Using GPAW 26.7.0 with PBEsol, we vary the biaxial strain in the (001) plane for CrFeB8 (P2/m) until its strain normal to the plane comes to -0.28 %, within 0.06 %. Only the settings -2.4, -1.2, +1.2 and +2.4 % can be computed, and the search is restricted to them.

We start at -1.2 % and obtain 0.31 %.

The current result is too high, and a crystal that is stretched in a plane usually gets thinner across it. The search accordingly continues with +1.2 % and obtains -0.27 %. With this, the target is met and the search is complete.